I used HSE06@PBE in GPAW to find which of 11 crystals that contain zinc reaches a minimum direct gap of 2.374 eV. The tolerance was 0.100 eV, and each run covered one candidate. Before these calculations, the structures were relaxed with PBE+D3(BJ). Each candidate's mean atomic mass is already available. I list them below.

```
candidate,structure,mean atomic mass (u)
ZnHg2Te3,C2,142
ZnPbTeSe,R3m,120
ZnSnO2,Pmm2,54
ZnO,P4_2/mnm,41
MgZnSn2O4,I4mm,49
MgZnO2,Pmma,30
ZnCdP2S6,C2,43
ZnCl2,Pna2_1,45
ZnO,P6_3/mmc,41
ZnO,wurtzite,41
Zn2CdSn3O6,P4mm,58
```

Earlier results tell us something about crystals that contain zinc. When the mean atomic mass is higher, the minimum direct gap is mostly smaller. I relied on that. I started with Zn2CdSn3O6, which gives 1.462 eV. Too low, so I picked MgZnO2, whose mean atomic mass is lower at 30 u. Its result is 4.028 eV. A straight line through the last two points suggests a mean atomic mass of about 48 u. So I took MgZnSn2O4, at 49 u, the closest remaining match. That gives 2.284 eV. That matches the target of 2.374 eV. The search ends with this crystal, after three runs.